Search over pressure for a chosen minimum direct gap of Sc2Sn2O7 (Fd-3m)

Target: a minimum direct gap of 2.891 eV for Sc2Sn2O7 (Fd-3m), within 0.010 eV. Setting varied: pressure. Each run is calculated with PBEsol in GPAW. The workflow accepts 0, 3, 6 and 12 GPa as settings and no others.

Starting at 12 GPa, the run returns 3.119 eV. With the first run at an end of the range and its value too high, only one direction is left to explore. The workflow continues with 3 GPa: 2.959 eV. From the last two runs, a linear estimate places the target at about −0.8 GPa. At 0 GPa, the nearest setting available, the result is 2.894 eV. The target is met at 0 GPa, with 2.894 eV. This took three runs.